Which of 8 crystals of space group P-3m1 has a net spin moment per atom of 0.5 μB, to within 0.1 μB? We calculate the net spin moment per atom one candidate at a time with LDA in SIESTA. All calculations start from structures relaxed with PBE. From earlier calculations, the candidates have the following densities of states near the Fermi level.

| candidate | DOS within 0.2 eV of the Fermi level (states/eV per atom) |
|---|---|
| CoCu | 0.636 |
| Ni2CuO3 | 0.683 |
| MnCo2RuSn2 | 0.498 |
| VCuS2 | 1.023 |
| CoAg | 0.646 |
| Fe2Si | 0.697 |
| MnCo2RuPb2 | 0.585 |
| NiPd5 | 1.934 |

Earlier results for crystals of space group P-3m1 show that those with a higher density of states near the Fermi level mostly have a smaller net spin moment per atom. This guides the choice of candidates.

1. We start with Fe2Si, which gives 0.7 μB.
2. Since the value is too high, we move to VCuS2, which has a higher density of states near the Fermi level (1.023 states/eV per atom). The result is 0.5 μB.

The search ends here, since this crystal is the one sought.